At what biaxial strain in the (110) plane does the volume per atom of IrRuO4 (P-42_1m) equal 10.70 Å³ to within 0.05 Å³? This is determined by PBEsol calculations in VASP 6.6.1. Runs can be performed at -3, -1.5, 0, +1.5 and +3 %, and at no other setting.

Run 1: at 0 %, result 10.44 Å³.

The current result is too low, and stretching a crystal usually gives it more volume. The search therefore moves to +3 %. Result: 10.92 Å³.

From the last two runs a linear estimate gives about +1.6 %, so the next run is at +1.5 %, the nearest setting to it. It returns 10.68 Å³.

The deviation from 10.70 Å³ is within the tolerance. The search is complete after three runs.

Every run from the preceding description appears in the table below, in sequence.

| strain (%) | volume per atom (Å³) |
|---|---|
| 0 | 10.44 |
| 3 | 10.92 |
| 1.5 | 10.68 |